Matching a wanted net spin moment per atom within films that contain silicon

There are 9 candidates, all films that contain silicon. The goal is a net spin moment per atom of 1.6 μB, with a tolerance of 0.1 μB. Calculations use r2SCAN in the unnamed plane-wave code, one crystal at a time. Before these calculations, each structure was relaxed with PBEsol.

Earlier calculations supply the density of states near the Fermi level for each candidate. The table below gives them.

| candidate | crystal structure | film | DOS within 0.2 eV of the Fermi level (states/eV per atom) |
|---|---|---|---|
| MnSi(001) | P2_13 | 6.7 Å | 0.5 |
| NbMnSi2(001) | P2_1 | 14.3 Å | 0.5 |
| Fe3NiSi2(010) | Amm2 | 7.8 Å | 0.5 |
| Th5Mn4Pd6Si10(100) | – | 10 Å, Mn at the surface | 0.5 |
| Co5Si3Ge2(100) | C2/m | 17.9 Å | 0.4 |
| FeMoSi2(001) | P2_1 | 9.4 Å | 0.6 |
| MnCoNiSi(110) | – | 8 Å, Ni at the surface | 0.5 |
| MnFeCoSi(110) | – | 8 Å, Fe at the surface | 0.7 |
| Fe6SiSn(0001) | – | 8 Å, Si at the surface | 0.9 |

For films that contain silicon, density of states near the Fermi level and net spin moment per atom tend to rise together. Earlier results show a higher density of states near the Fermi level mostly paired with a larger net spin moment per atom. This steers the choice.

First up: NbMnSi2(001), with a calculated net spin moment per atom of 0.4 μB.

This undershoots. The search turns to Fe6SiSn(0001), whose density of states near the Fermi level is higher at 0.9 states/eV per atom. The result is 2.0 μB.

Too high. MnFeCoSi(110), with a lower density of states near the Fermi level of 0.7 states/eV per atom, comes next. It yields 1.6 μB.

MnFeCoSi(110) gives 1.6 μB. This meets the target, after three runs.